Calculations with PBEsol in the unnamed code are used to locate the biaxial strain in the (11-20) plane at which the volume per atom of CoCu3 (R-3m) reaches 10.724 Å³ to within 0.020 Å³. Runs are limited to -4.5, -3, -1.5 and 0 %, and no intermediate settings are available.

At 0 %, the starting point, the result is 11.078 Å³.
Physically, stretching a crystal usually gives it more volume. As the value so far is too high, the next run was made with −1.5 %, which yields 10.894 Å³.
A linear estimate from the last two results places the target near −2.9 %. We therefore run at −3 %, the closest available setting, and obtain 10.727 Å³.
The deviation from the target is now within the tolerance. In all, three runs were made.